The pressure is varied until the minimum direct gap of ZrO2 (P2_1/c) lies within 0.040 eV of 4.396 eV. The minimum direct gap is obtained with PBE in CP2K. The geometries used here come from an earlier relaxation with PBEsol. Only the settings 0, 4, 8, 12 and 16 GPa are available for calculation.

At 0 GPa, the first run yields 3.706 eV.
At the starting setting, which lies at one end of the range, the value came out too low. All remaining candidates lie on one side of this setting. Of these, 8 GPa was run next. Its result is 4.177 eV.
The last two runs, joined by a straight line, point to about 11.7 GPa. The closest available setting, 12 GPa, gives 4.310 eV.
A straight line through the last two runs reaches the target at about 14.6 GPa. The nearest available setting is 16 GPa, which gives 4.412 eV.
The target is met within the tolerance. The search ends with this run.